**Finding a target elastic constant C11 in crystals of two elements**

Goal: among 12 crystals of two elements, find one whose elastic constant C11 is 269.8 GPa within 8.0 GPa. Calculations use PET-MAD-S 1.6 in UPET 0.3.1, one crystal at a time. The table lists the mean nearest-neighbour distance of each candidate from earlier calculations.

```
candidate           mean nearest-neighbour distance (Å)
AlCu3 (Cu3Au type)                               2.5777
ZnPd (CsCl type)                                 2.6261
Si3C (P3m1)                                      2.0176
TiN (rock salt)                                  2.1207
TaAl (P4/mmm)                                    2.8001
GeTe (R3m)                                       2.8266
SrHg2 (P6/mmm)                                   3.1142
ZnSe2 (Pa-3)                                     2.4584
GaN (zinc blende)                                1.9476
NiO (rock salt)                                  2.0561
CdAg (CsCl type)                                 2.8995
Li3Hg (Fm-3m)                                    2.8121
```

Earlier results for crystals of two elements show that a larger mean nearest-neighbour distance mostly goes with a lower elastic constant C11. This guides the choice.

We calculate CdAg first and get 76.9 GPa.

Too low. Next is ZnSe2, whose mean nearest-neighbour distance is smaller, at 2.4584 Å. The result is 95.7 GPa.

Since the result is too low, the next candidate has a smaller mean nearest-neighbour distance: GaN, at 1.9476 Å, giving 273.9 GPa.

This crystal fits, and the search is done after three runs.